For CsGeBr2Cl (Cm), the question was at which thickness of a film with (010) faces its minimum direct gap would equal 2.18 eV, within 0.06 eV. It was answered with PBE+D3(BJ) calculations run in SIESTA 5.4.2. The settings open to the runs were limited to 4, 8, 12 and 16 Å.

The starting point was 4 Å, where the value came out as 3.09 eV. Because the first run had already used an extreme setting and its value was too high, the search could only move in one direction. The next run used 12 Å, which gave 2.20 eV. The result matched the target of 2.18 eV within the tolerance, and no further runs were made.